The question is which of 12 films with (0001) faces that contain oxygen has an ionisation energy of 6.76 eV, within 0.10 eV. The ionisation energy is calculated for one candidate at a time with PBEsol in the unnamed code.

For each candidate, the table below gives the mean nearest-neighbour distance obtained in previous calculations.

| candidate | crystal structure | film | mean nearest-neighbour distance (Å) |
|---|---|---|---|
| Sc2O3(0001) | P-3m1 | 22.2 Å | 2.0962 |
| Gd2O3(0001) | P-3m1 | 11.7 Å | 2.2977 |
| SnO2(0001) | P3_121 | 10.4 Å | 1.9430 |
| LiNbO3(0001) | R-3 | 18.9 Å | 1.9254 |
| GaInO3(0001) | R-3 | 4.7 Å | 1.9922 |
| InCu3O2(0001) | R-3m | 13.0 Å | 1.9264 |
| Gd2SeO2(0001) | – | 12 Å, Se at the surface | 2.4558 |
| In2O3(0001) | R-3c | 7.3 Å | 2.0654 |
| SiO2(0001) | P3_221 | 9.1 Å | 1.5923 |
| GeO2(0001) | P3_221 | 11.4 Å | 1.7444 |
| LaOF(0001) | R-3m | 13.4 Å | 2.4342 |
| MgNiO3(0001) | R-3 | 18.0 Å | 1.8830 |

In earlier results for films with (0001) faces that contain oxygen, the mean nearest-neighbour distance and the ionisation energy mostly move in opposite directions, a larger mean nearest-neighbour distance corresponding to a lower ionisation energy. This trend directs the search.

The search begins with GaInO3(0001). Its ionisation energy is 5.34 eV.

The result falls short of the target. The next candidate is therefore GeO2(0001), whose mean nearest-neighbour distance is smaller at 1.7444 Å. Its result is 8.32 eV.

A straight line through the two latest results reaches the target at a mean nearest-neighbour distance near 1.8741 Å. With 1.8830 Å, MgNiO3(0001) is the nearest remaining candidate and gives 7.12 eV.

By a linear estimate, the target corresponds to a mean nearest-neighbour distance of about 1.9246 Å. The candidate nearest to this, LiNbO3(0001) at 1.9254 Å, yields 6.75 eV.

The target is met by LiNbO3(0001), whose result is 6.75 eV. In all, four runs were required.